The aim was to find the strain along [11-20] under uniaxial stress for which the effective hole mass of CuCSN (P6_3mc) equals 0.953 mₑ within 0.004 mₑ. All runs used mBEEF in VASP. Prior to these calculations, the geometries were relaxed with HSE06. Calculations are available only at the following settings: -4.5, -3, -1.5 and 0 %.

We began at -4.5 %, which yields 0.989 mₑ. The first run used the extreme setting and returned a value that was too high. This left settings on a single side of it, of which -3 % was tried next. The result was 0.965 mₑ. The previous change moved the value toward the target without reaching it. Proceeding further, to -1.5 %, yields 0.953 mₑ. This lies within the tolerance of the target value, and the search therefore stops here.